## A screen of crystals that contain lead for a chosen formation energy

Among 9 crystals that contain lead, the workflow searches for one with a formation energy of -0.482 eV/atom within 0.070 eV/atom. The formation energy is obtained from PBE calculations in GPAW 26.7.0, one candidate at a time. The mean atomic mass of each candidate is already known and is listed below.

| candidate | structure | mean atomic mass (u) |
|---|---|---|
| Sn2Pb2TeSe3 | Pmmm | 127.04 |
| ZrAl2PbSe6 | I-42m | 82.62 |
| ZrHfPb2O6 | Pmm2 | 78.01 |
| CdPb3Se4 | Pm-3m | 131.24 |
| Pb2B2O5 | P-1 | 57.34 |
| Au2PbP2 | Cmcm | 132.62 |
| Si2Ge3Sn6Pb | C2 | 99.46 |
| Ge3PbTe2SeS | Pm | 98.92 |
| Pb3Te2Se | P-6m2 | 159.30 |

The choice of candidates is guided by earlier results for crystals that contain lead: there, a higher mean atomic mass mostly comes with a higher formation energy.

The first calculation is for ZrHfPb2O6. Its formation energy comes out as -2.484 eV/atom.

Since the value is too low, a candidate with a higher mean atomic mass is chosen next. This is Au2PbP2, whose mean atomic mass is 132.62 u, and its result is -0.153 eV/atom.

By a straight line through the two latest results, the target lies near a mean atomic mass of 124.91 u. So next is Sn2Pb2TeSe3, at 127.04 u: -0.440 eV/atom.

This value matches -0.482 eV/atom within the tolerance, so this crystal is the one that was looked for.